Task: find the share of Fe replaced by Cr that gave Fe2CoO4 (spinel) a density of 5.604 g/cm³, to within 0.040 g/cm³. The calculations were done with PBE in VASP. Only 0, 25, 50, 75 and 100 % were open to calculation, so the answer had to be chosen from among these values.

We began at 75 % and obtained 5.257 g/cm³. Too low, but one run alone did not reveal which way to move. A run at 25 % followed and gave 5.613 g/cm³. The result was close enough to 5.604 g/cm³, within the tolerance, and the search stopped here. Interpolated between the runs, the value of 5.604 g/cm³ itself corresponded to about 26.3 %.